The density of HfRhGe (P-62m) depends on the biaxial strain in the (0001) plane. Using PBEsol in VASP 6.6.1, we search for the setting that brings it to 12.36 g/cm³, within 0.02 g/cm³. Calculations can be carried out only at the following settings: -3, -2, -1 and 0 %.

The run at 0 % serves as a starting point and gives 12.25 g/cm³. It is known that stretching a crystal usually lowers its density. With the present value too low, the search therefore continues with -1 %, and the result is 12.36 g/cm³. This agrees with the target of 12.36 g/cm³ within the tolerance, which concludes the search after two runs.